This section determines the shear strain between [1-100] and [11-20] at which the minimum direct gap of GaN (wurtzite) reaches 3.02 eV, within 0.01 eV. The answer is obtained from GLLB-SC calculations in GPAW. Structural relaxation preceded the calculations and was carried out with PBEsol. The available runs are restricted to the settings 0, +2.25, +4.5 and +6.75 %.

The search starts at +6.75 %, where the result is 2.91 eV.

Because the initial run was made at the extreme setting and its value was too low, the search could continue in one direction only. At +4.5 % the value is 3.02 eV.

The value is within the tolerance of the target, so the search stops here, after two runs in total.